The aim is to find, among 11 crystals that contain gadolinium, a crystal whose net spin moment per atom is 2.388 μB to within 0.070 μB. Each candidate is calculated in turn with PBEsol using the unnamed plane-wave code. For each candidate, the volume per atom is known from previous calculations and is shown below.

\begin{tabular}{lr}
\hline
candidate & volume per atom (Å³) \\
\hline
Gd4BiSbC4 (P4/mmm) & 19.81 \\
Gd2GaAu2P (P-6m2) & 20.50 \\
CeGdCuO4 (Cmcm) & 12.65 \\
Gd3GaO6 (R3) & 13.35 \\
GdInPt4 (F-43m) & 17.97 \\
LaGdCuO4 (Cmcm) & 13.30 \\
Gd2MnCoPb2 (P-4m2) & 22.63 \\
Gd2O3 (Ia-3) & 15.40 \\
GdPt3 (Cu3Au type) & 16.99 \\
GdScCuO4 (Cmcm) & 11.61 \\
Gd2O3 (R-3c) & 14.96 \\
\hline
\end{tabular}

In earlier results for crystals that contain gadolinium, those with a larger volume per atom have mostly had a larger net spin moment per atom as well, and this guides the choice here.

1. Starting with GdInPt4, the calculation gives 1.162 μB.
2. As the result lies below the target, the search continues with Gd2MnCoPb2, where the volume per atom is larger at 22.63 Å³, and obtains 3.076 μB.
3. Drawing a straight line through the two most recent results suggests a volume per atom near 20.95 Å³, so the next candidate is Gd2GaAu2P, with 20.50 Å³, which yields 2.376 μB.

This crystal fits the requirement, so no further candidates need to be checked.